Which biaxial strain in the (001) plane gives CaZnO2 (Pmmn) a band gap of 2.33 eV, to a tolerance of 0.01 eV? Runs with PBEsol in VASP settle the question. The settings open to calculation are restricted to -2.4, -1.2, 0, +1.2 and +2.4 %.

Starting at 0 %, one obtains 2.40 eV. The value exceeds the target. As one run does not reveal the direction, +2.4 % is tried next, giving 2.24 eV. From the last two runs, a linear estimate puts the target at about +1.0 %. At +1.2 %, the nearest setting to this, the result is 2.33 eV. This falls within the tolerance of the target, so the search ends.